A search among crystals of space group C2/m that contain oxygen for a chosen band gap

Calculations with PBE+D3(BJ) in VASP were made one candidate at a time to find which of 11 crystals of space group C2/m that contain oxygen had a band gap of 0.782 eV, with a tolerance of 0.070 eV. The calculations started from structures that had already been relaxed with PBE. The mean atomic mass of each candidate was already known and is listed in the following table.

| candidate | mean atomic mass (u) |
|---|---|
| ZnSnO3 | 46.4 |
| Cd3HgO4 | 75.2 |
| Cd3CuO4 | 58.1 |
| AlInO3 | 38.0 |
| NaCu7O4 | 44.3 |
| In2Ag3BiO6 | 71.5 |
| InCu7O4 | 52.0 |
| KCu7O4 | 45.7 |
| Cu7AuO4 | 58.8 |
| ZnCd3O4 | 58.3 |
| Cu7AgO4 | 51.4 |

In choosing among the candidates, use was made of earlier results for crystals of space group C2/m that contain oxygen: those with a higher mean atomic mass had mostly shown a smaller band gap. For Cd3CuO4, the first candidate, the band gap was 0.000 eV. Too low a value led to KCu7O4, whose mean atomic mass of 45.7 u was lower. The calculation gave 0.770 eV. This result met the target of 0.782 eV within the tolerance, so the crystal sought had been identified after two runs.